The aim is to find the volume per atom at which the pressure of CdS (zinc blende) reaches 0.5 GPa within 0.1 GPa. Each run uses revPBE+D4 in the unnamed plane-wave code. Only the settings 24.474, 24.642, 24.773, 24.973 and 25.472 Å³ are available for calculation.

The search starts at 24.973 Å³, which gives 0.0 GPa.

The search has so far given a value that is too low. We used the fact that a smaller volume means a higher pressure to choose the next setting. That setting is 24.642 Å³. The result is 0.8 GPa.

A straight line through the last two runs reaches the target at about 24.77 Å³. The nearest available setting is 24.773 Å³, which gives 0.5 GPa.

This is within the tolerance. The search is complete.